There are 10 crystals that contain scandium to choose from. We want a density of 2.12 g/cm³, with a tolerance of 0.09 g/cm³. The unnamed code computes one candidate at a time with PBE. The table below lists the known mean atomic mass of each candidate.

\begin{tabular}{lr}
\hline
candidate & mean atomic mass (u) \\
\hline
Sr3Sc4Ta (P-43m) & 77.95 \\
Sc3B2Sb (P-6m2) & 46.37 \\
ScAl2 (CdI2 type) & 32.97 \\
ScAl3F (P4\_2/mcm) & 28.98 \\
ScAlN2 (Pmmm) & 24.99 \\
Sc2BN (P6\_3/mmc) & 28.68 \\
Y3Sc (Cu3Au type) & 77.92 \\
YSc2 (P6/mmm) & 59.61 \\
ScGaO (P4/nmm) & 43.56 \\
ScBBr6 (P4/mnc) & 66.90 \\
\hline
\end{tabular}

We limit the rule to crystals that contain scandium. For these, earlier results show that a higher mean atomic mass mostly means a higher density. The next candidate is chosen accordingly.

The first calculation is for ScBBr6. It yields 3.11 g/cm³.

The result lies above the target. So we move to a lower mean atomic mass. ScGaO, with 43.56 u, gives 4.46 g/cm³.

This result of ScGaO runs against the guide. So the mean atomic mass is not the only thing that counts. We go on with the search. Since the result is above the target, ScAlN2 is chosen next for its lower mean atomic mass of 24.99 u. Its result is 2.09 g/cm³.

This crystal is the one we were looking for. The search ends.